For Mg2ZnO3 (C2/m), the strain normal to the plane is to be brought to -0.448 % within 0.080 % by choosing the biaxial strain in the (001) plane. Runs use PBE in VASP. Runs are possible only at -1.5, -0.75, +0.75 and +1.5 %.

The first run, at -0.75 %, gives 0.428 %. +1.5 % is tried next because the value so far is too high and a crystal that is stretched in a plane usually gets thinner across it. The result is -0.795 %. On a linear estimate the target lies at about +0.86 %. The nearest setting that can be used is +0.75 %. It gives -0.408 %. That meets the target of -0.448 % within the tolerance, so no further runs are needed.